Which of 14 films that contain iron comes to a density of states near the Fermi level of 1.46 states/eV per atom, give or take 0.03 states/eV per atom? To find out, PBE calculations in GPAW are run for one candidate at a time. For each candidate the mean nearest-neighbour distance is already known from earlier calculations, and these values are collected in the following table.

| candidate | crystal structure | film | mean nearest-neighbour distance (Å) |
|---|---|---|---|
| Fe2Ni(10-10) | P-3m1 | 10.5 Å | 2.3996 |
| Fe2Co(110) | Cmme | 3.5 Å | 2.3045 |
| Nb5Mn3Fe2(010) | – | 11 Å, Fe at the surface | 2.5617 |
| Fe2Au(111) | – | 7 Å, Fe at the surface | 2.7628 |
| FeNi(010) | P4/mmm | 5.4 Å | 2.4535 |
| LaMnFeGe2(100) | I-4m2 | 6.2 Å | 2.5165 |
| MnFe6(100) | C2/m | 13.3 Å | 2.4394 |
| Fe2SiGe(100) | P2_1 | 4.6 Å | 2.3457 |
| V3Al2Fe5(110) | – | 10 Å, Al at the surface | 2.3794 |
| Fe3Si(111) | Cu3Au type | 8.3 Å | 2.5087 |
| Fe2CuAuBi2(001) | P-4m2 | 22.7 Å | 2.7187 |
| Fe3Co2(110) | – | 10 Å, Co at the surface | 2.4211 |
| CrFeBP(100) | Pmn2_1 | 5.1 Å | 2.1236 |
| AlFe(110) | CsCl type | 6.1 Å | 2.4859 |

The choice is guided by earlier results for films that contain iron, in which the mean nearest-neighbour distance and the density of states near the Fermi level mostly rise together.

The search opens with MnFe6(100), for which the result is 1.05 states/eV per atom. As the result is too low, the search moves to a larger mean nearest-neighbour distance and takes Fe2CuAuBi2(001) (2.7187 Å), which comes out at 0.97 states/eV per atom. The rule of thumb fails for Fe2CuAuBi2(001), whose result lies further from the target than before. Evidently the mean nearest-neighbour distance is not the only factor, and the search proceeds. To bring the result up, a crystal with a larger mean nearest-neighbour distance is needed, and Fe2Au(111), with a mean nearest-neighbour distance of 2.7628 Å, gives 1.45 states/eV per atom. With this the result falls inside the tolerance, which identifies the crystal that was looked for.